Which share of O replaced by F brings SnO2 (Pbcn) to the set lattice parameter b

This search looks for the share of O replaced by F that brings the lattice parameter b of SnO2 (Pbcn) to 5.726 Å, within 0.006 Å, using r2SCAN+D3(BJ) in the unnamed code. The settings open to us are limited to 0, 3.12, 6.25 and 12.5 %.

Run one is at 3.12 % and gives 5.755 Å. That is too high, and one run does not show which way to go, so a second run is made at 0 %. It gives 5.728 Å. This is within the tolerance, so the search ends.